Problem: which of 10 crystals that contain magnesium has a minimum direct gap of 6.13 eV, within 0.20 eV? The minimum direct gap is calculated with WC in FLEUR, one candidate at a time. The crystal structures had been relaxed with PBE beforehand. The following table lists the mean atomic mass of the candidates, which is known beforehand.

<table>
<tr><th>candidate</th><th>structure</th><th>mean atomic mass (u)</th></tr>
<tr><td>CaMgF4</td><td>P4/mmm</td><td>23.4</td></tr>
<tr><td>Ba2MgWO6</td><td>Fm-3m</td><td>57.9</td></tr>
<tr><td>MgS</td><td>wurtzite</td><td>28.2</td></tr>
<tr><td>MgCdTe2</td><td>I-42d</td><td>98.0</td></tr>
<tr><td>MgZnO2</td><td>P-4m2</td><td>30.4</td></tr>
<tr><td>MgZnF4</td><td>Cmmm</td><td>27.6</td></tr>
<tr><td>MgZn2O3</td><td>P3m1</td><td>33.8</td></tr>
<tr><td>MgZn5O6</td><td>P-4m2</td><td>37.3</td></tr>
<tr><td>Mg2Cd2TeSe3</td><td>Cm</td><td>79.7</td></tr>
<tr><td>Mg3As2</td><td>Pn-3m</td><td>44.6</td></tr>
</table>

Among crystals that contain magnesium, a higher mean atomic mass has mostly gone with a smaller minimum direct gap in earlier results. The search uses this as a guide.

For MgZnO2, the first candidate, the calculated minimum direct gap is 1.80 eV.

Too low. Next is a crystal with a lower mean atomic mass, namely CaMgF4 (23.4 u), which gives 6.18 eV.

The tolerance is met, and the search ends with this crystal.